## Screening crystals of space group R32 for a given maximum zone-centre phonon frequency without LO shift

This section looks for a crystal among 8 crystals of space group R32 whose maximum zone-centre phonon frequency without LO shift is 367 cm⁻¹, give or take 30 cm⁻¹. Candidates are calculated one by one with PET-OMAD-S in UPET.

The mean atomic mass is already known for each candidate and is listed below.

```
candidate,mean atomic mass (u)
GeO2,34.9
CO2,14.7
Zr3Mo3Si2,77.2
SiO2,20.0
Al2Ru3Mo3,80.6
Ni3S2,48.0
SnO2,50.2
TaW2N3,98.4
```

For crystals of space group R32, a higher mean atomic mass has mostly gone along with a lower maximum zone-centre phonon frequency without LO shift in earlier results. That trend guides which candidate to try.

1. The search opens with CO2, and its maximum zone-centre phonon frequency without LO shift is 1234 cm⁻¹.
2. Too high, so a higher mean atomic mass is called for. The next choice is Al2Ru3Mo3, at 80.6 u, and it yields 350 cm⁻¹.

It therefore matches the target of 367 cm⁻¹, and the search is complete.